Among 10 crystals of two elements, we look for one with a minimum direct gap of 3.959 eV, within 0.200 eV. Each candidate is calculated in turn, using WC in Elk 10.4.9. Structural relaxation was carried out earlier with PBE and not repeated for these calculations.

The mean atomic mass is already known for every candidate and is listed below.

| candidate | structure | mean atomic mass (u) |
|---|---|---|
| LiCl | rock salt | 21 |
| SiC | wurtzite | 20 |
| BeS | wurtzite | 21 |
| WN2 | Fd-3m | 71 |
| ZrO2 | P4_2/nmc | 41 |
| BP | wurtzite | 21 |
| CdTe | zinc blende | 120 |
| GaP | zinc blende | 50 |
| LaI3 | P6_3/m | 130 |
| PbTe | zinc blende | 167 |

In earlier results for crystals of two elements, candidates with a higher mean atomic mass have mostly had a smaller minimum direct gap, which points the search in a useful direction.

For the first candidate, GaP, the calculation gives 1.453 eV. To bring the value up, we pick SiC, whose mean atomic mass of 20 u is lower. This yields 3.854 eV. This is the crystal we were looking for, and the search ends here.